At which pressure does the mean nearest-neighbour distance of Al2AsP (R3m) reach 2.3385 Å? We allow a tolerance of 0.0030 Å and find the answer with PET-OMAD-S calculations in UPET 0.3.1. Before we look for an answer, keep in mind that calculations can only be run at a fixed set of settings, namely 0, 1.5, 3 and 6 GPa.

To start, we run the calculation at 0 GPa. It gives 2.3919 Å. Let us use what we know from physics. The current value is too high, and pressure usually brings the atoms closer together. That points us toward 1.5 GPa, and the calculation gives 2.3772 Å.

If we draw a straight line through the last two results, it meets the target at roughly 5.4 GPa. We take the closest available setting, 6 GPa, and get 2.3391 Å. We have reached 2.3385 Å within the tolerance, and the search ends here.